At which biaxial strain in the (0001) plane does the volume per atom of ScInPN (P3m1) come to 20.252 Å³, within a tolerance of 0.030 Å³? To answer this, a series of PBE calculations was run in CP2K 2026.2. Calculations are available only at 0, +0.75, +1.5 and +2.25 %, so the answer can be given only in terms of these settings.

At +2.25 %, the initial run produces 20.435 Å³. It is established that stretching a crystal usually gives it more volume. As the value found up to this point is too high, the search continued at +0.75 %, where the calculation gave 20.089 Å³. From a straight line through the last two results, the target should be reached at about +1.46 %, and the run at the nearest available setting, +1.5 %, yields 20.263 Å³. This lies within the tolerance of the target, and the search therefore ends here.